The aim is to find which of 10 crystals of space group Cm has a mean nearest-neighbour distance of 2.392 Å, within 0.030 Å. The mean nearest-neighbour distance is calculated for one candidate at a time, with PET-OMat-S in UPET.

The following table lists the mean atomic mass, which is known for every candidate.

```
candidate      mean atomic mass (u)
Al4GaSb5                      78.65
Cd6Te4SeS                    107.99
Zr2HfTi4TaSi8                 59.88
Al5Ni2Cu2Ir                   57.16
Al3Ga2InAsP5                  47.08
Ti2CN                         30.44
AlIn3P4                       61.92
Y3Sc2Al3N8                    34.35
Al3Ga2In3N8                   42.31
Ga3InO6                       42.00
```

For crystals of space group Cm, earlier results link mean atomic mass and mean nearest-neighbour distance. Those with a higher mean atomic mass mostly have a larger mean nearest-neighbour distance. This relation guides the choice.

The first calculation is for Y3Sc2Al3N8. It yields a mean nearest-neighbour distance of 2.023 Å. A result that is too low calls for a higher mean atomic mass. The candidate AlIn3P4 has 61.92 u. It yields 2.479 Å. A straight line through the last two points indicates a mean atomic mass of about 56.66 u, and Al5Ni2Cu2Ir, whose mean atomic mass of 57.16 u is the nearest among the rest, returns 2.448 Å. Line through the last two results: mean atomic mass ≈ 48.56 u. Nearest candidate left is Al3Ga2InAsP5 at 47.08 u. It gives 2.407 Å. The result meets the target of 2.392 Å within the tolerance. This crystal is the one sought, and the search ends after four runs.